## The minimum direct gap of TaSbO5 (I4mm) as a function of pressure

The question for TaSbO5 (I4mm) is at which pressure its minimum direct gap reaches 2.208 eV, within 0.001 eV. We answer it with PBEsol calculations in GPAW 26.7.0. It is worth keeping in mind that the runs are limited to a fixed set of settings, namely 0, 2.5, 5 and 7.5 GPa.

We start at 0 GPa and obtain 2.082 eV. Since the first run, made at the end of the range, gave a value that was too low, every setting that could raise it lies on the same side. We take 5 GPa next and find 2.208 eV. The result therefore meets the target of 2.208 eV within the tolerance, and we end the search.